Matching a wanted band gap across crystals of four elements

The search covers 11 crystals of four elements and looks for a band gap of 0.902 eV, allowing 0.070 eV. Candidates are calculated singly with r2SCANh, using the unnamed code. The structures used here were relaxed beforehand with r2SCAN, a separate method from the one used for the properties. For all candidates the mean atomic mass is known in advance, as the following table shows.

| candidate | mean atomic mass (u) |
|---|---|
| Y2HfGeO7 (Cm) | 49.2 |
| SnPb3Te2Se2 (Pm) | 144.2 |
| LiTaCu2S4 (P-42m) | 55.4 |
| Al5GaAs3P3 (P3m1) | 43.5 |
| Sc3AlGaN5 (Cmcm) | 30.2 |
| PtPb3Te2Se2 (Pm) | 153.7 |
| ZnCdSeS (Pmm2) | 72.2 |
| Mg3Si2GeP6 (C2) | 32.3 |
| Zr2SiGeO8 (Cmmm) | 34.3 |
| KAgSb2S4 (C2) | 64.8 |
| Bi4AsIO4 (C2/m) | 110.2 |

Earlier results for crystals of four elements indicate that a higher mean atomic mass mostly goes with a smaller band gap, and the workflow uses this to choose among the candidates.

Beginning with ZnCdSeS, the workflow obtains a band gap of 2.048 eV.

Since the result lies above the target, a crystal with a higher mean atomic mass is taken next: Bi4AsIO4, at 110.2 u, which gives 0.942 eV.

The result matches the target of 0.902 eV within the tolerance, so the search stops with this crystal.